Among 9 crystals that contain calcium, one with a transverse speed of sound of 1.557 km/s (tolerance 0.070 km/s) is sought. The transverse speed of sound is calculated candidate by candidate using SevenNet-0 in SevenNet 0.13.0. For reference, the table below lists the mean nearest-neighbour distance of every candidate from previous calculations.

| candidate | mean nearest-neighbour distance (Å) |
|---|---|
| BaCaSn2O6 (Amm2) | 2.173 |
| SrCaNF (R3m) | 2.528 |
| SrCa3In2Pd4 (P1) | 2.878 |
| CaSb2O6 (Fm-3m) | 2.061 |
| Ca3PbF8 (Pm-3m) | 2.420 |
| CaMg2Sn2S5 (I4/mmm) | 2.637 |
| CaSnSO2 (P4/mmm) | 2.301 |
| Ca2TiRuO6 (Fm-3m) | 2.108 |
| SrCaMg2O8 (P-1) | 1.748 |

In earlier results for crystals that contain calcium, those with a larger mean nearest-neighbour distance have mostly had a lower transverse speed of sound. This trend, which holds for crystals that contain calcium, is used to guide the choice.

The search starts with CaSnSO2, which gives 3.603 km/s. This is too high, so a crystal with a larger mean nearest-neighbour distance is tried next: CaMg2Sn2S5, whose mean nearest-neighbour distance is 2.637 Å. It gives 2.237 km/s. On a linear estimate, the target corresponds to a mean nearest-neighbour distance near 2.804 Å. Among the remaining crystals SrCa3In2Pd4 is closest, at 2.878 Å, and its result is 1.567 km/s. The search is complete after three runs, as this is the crystal sought.